### Searching crystals that contain titanium for a chosen density

Here the question is which of 12 crystals that contain titanium reaches a density of 8.87 g/cm³, within 0.20 g/cm³. The candidates are calculated with PBE in CP2K, one at a time. The table below gives the known mean atomic mass of each candidate.

| candidate | structure | mean atomic mass (u) |
|---|---|---|
| HfTiW2Si4 | Pm | 88.30 |
| Sr2HfTiO6 | P4mm | 49.76 |
| HfTiGe2O8 | I-4 | 41.63 |
| TiSnPb2O6 | I4/m | 67.70 |
| CaTi2PbSeO5 | Amm2 | 50.20 |
| Ti2NiSi3 | C222 | 39.78 |
| Sr2ZrTiO6 | Amm2 | 41.03 |
| TiVRu2 | Heusler | 75.24 |
| Ti3GeO8 | C2/m | 28.69 |
| HfTi3Si4 | Pmmm | 54.30 |
| Ti3Ge3S2O2 | C2 | 45.76 |
| TiO2 | P4_2/nmc | 26.62 |

Earlier results for crystals that contain titanium show that those with a higher mean atomic mass mostly have a higher density, and this guides the choice of candidates.

The first candidate is CaTi2PbSeO5, with a density of 5.20 g/cm³. Below the target: a higher mean atomic mass is needed, and HfTiW2Si4, at 88.30 u, gives 9.61 g/cm³. A straight line through the last two results puts the target at a mean atomic mass of about 81.91 u. Of the remaining candidates, TiVRu2 comes nearest, with 75.24 u, and gives 8.88 g/cm³. Since the result lies within the tolerance of the target, this is the crystal we were searching for.